One at a time, candidates from 11 crystals of space group Pnma are calculated with MACE-MPA-0+D3(BJ) in MACE 0.3.16, until one shows a Young's modulus of 281 GPa within 10 GPa.

The table below lists the mean nearest-neighbour distance of every candidate, taken from earlier calculations.

<table>
<tr><th>candidate</th><th>mean nearest-neighbour distance (Å)</th></tr>
<tr><td>Sb2Se2S</td><td>2.634</td></tr>
<tr><td>Al2GeO5</td><td>1.765</td></tr>
<tr><td>ScTa3O9</td><td>1.992</td></tr>
<tr><td>AlHO2</td><td>1.374</td></tr>
<tr><td>Sb2Te3</td><td>2.915</td></tr>
<tr><td>LaLuSe3</td><td>2.782</td></tr>
<tr><td>Li3NO4</td><td>1.593</td></tr>
<tr><td>Zn2BrN</td><td>2.067</td></tr>
<tr><td>Sb2SeS2</td><td>2.570</td></tr>
<tr><td>MgGeO3</td><td>1.930</td></tr>
<tr><td>Lu3NbO7</td><td>2.075</td></tr>
</table>

The choice is guided by a trend seen in earlier results for crystals of space group Pnma: those with a larger mean nearest-neighbour distance mostly show a lower Young's modulus.

The calculation for LaLuSe3, the first candidate, gives 73 GPa. The result is below the target. The next candidate, Al2GeO5, has a smaller mean nearest-neighbour distance of 1.765 Å and gives 199 GPa. To bring the value up, a crystal with a smaller mean nearest-neighbour distance is chosen: AlHO2, at 1.374 Å. It gives 274 GPa. This crystal is the one that was looked for, so the search ends after three runs.